Among 9 crystals of space group P3m1, the aim is to find one whose minimum direct gap is 1.65 eV, within 0.06 eV. Each candidate is calculated in turn with PBEsol using VASP 6.6.1. The table below lists the volume per atom of every candidate, taken from earlier calculations.

| candidate | volume per atom (Å³) |
|---|---|
| GaInAsP | 24.018 |
| ScBi3O6 | 14.139 |
| BaZn2AsP | 22.373 |
| Al4As3P | 22.280 |
| MgHg2S3 | 24.482 |
| ScAl4InN6 | 11.869 |
| Al2BSbP2 | 19.764 |
| YScAl2In2N6 | 11.218 |
| BaGaGeH | 20.429 |

In earlier results for crystals of space group P3m1, volume per atom and minimum direct gap have mostly moved in opposite directions, a larger volume per atom going with a smaller minimum direct gap. This helps decide which candidate to try. Starting with Al2BSbP2, the minimum direct gap comes out at 1.43 eV. The value falls short of the target. Next is ScBi3O6, which has a smaller volume per atom (14.139 Å³), and it gives 1.65 eV. That matches the target of 1.65 eV, and the search stops with this crystal.